This page records a search among 12 crystals of space group Cm for a minimum direct gap of 0.694 eV, within 0.030 eV. Each candidate is calculated in turn with rev-vdW-DF2 in CP2K 2026.2. The calculations were done on structures that had previously been relaxed with PBE+D3(BJ).

The mean atomic mass is already known for each candidate and is listed below.

```
candidate	mean atomic mass (u)
ZrHf2Se4S2	92.02
W4Te3Se5	126.08
W2MoSeS5	78.10
W2MoSe2S4	83.31
W3MoSe2S6	83.15
WMoTe4	131.70
Mo5Te3Se7	94.36
W2MoSe3S3	88.52
Hf4Se7S	108.23
W2SeS3	90.47
Hf5Se4S6	93.38
Sc2Sb2Te3S3	81.24
```

Among crystals of space group Cm, a higher mean atomic mass has mostly been found together with a smaller minimum direct gap in earlier results. The choice of the next candidate was guided by this.

Sc2Sb2Te3S3 is calculated first, and its minimum direct gap comes out as 0.952 eV. Too high a value is found, so the search moves to a higher mean atomic mass. For Hf5Se4S6, with 93.38 u, 0.713 eV is obtained. The search is complete at this point. The crystal sought is this one, found after two runs.